### A target density: choosing among crystals of three elements

We look for a density of 12.0 g/cm³, within 0.4 g/cm³, among 12 crystals of three elements, calculating one candidate at a time with r2SCAN in the unnamed plane-wave code. This table lists the known mean atomic mass of each candidate.

| candidate | structure | mean atomic mass (u) |
|---|---|---|
| CaLiPb | P-6m2 | 84.74 |
| TiWGe | C2/m | 101.45 |
| InAu4Pd7 | P-43m | 137.30 |
| CoNiPt2 | P4/mmm | 126.95 |
| MgZn2Te3 | Pmm2 | 89.64 |
| Fe3Co2Ni7 | P2/m | 58.02 |
| GeSnTe2 | R-3m | 111.63 |
| Hf3TiO8 | P4/mmm | 59.28 |
| GeSnO2 | P4mm | 55.83 |
| Ta2CN | P3m1 | 96.98 |
| Rb3NbO8 | I-42m | 39.78 |
| V3Ir4W | Imm2 | 138.19 |

For crystals of three elements, earlier results suggest that the density is mostly higher when the mean atomic mass is higher. We let this guide the search.

Candidate one is CaLiPb, and its density is 5.5 g/cm³. The result is below the target, so we move to a higher mean atomic mass. The crystal InAu4Pd7, at 137.30 u, gives 11.8 g/cm³. That is close enough to the target of 12.0 g/cm³, so this crystal is the answer.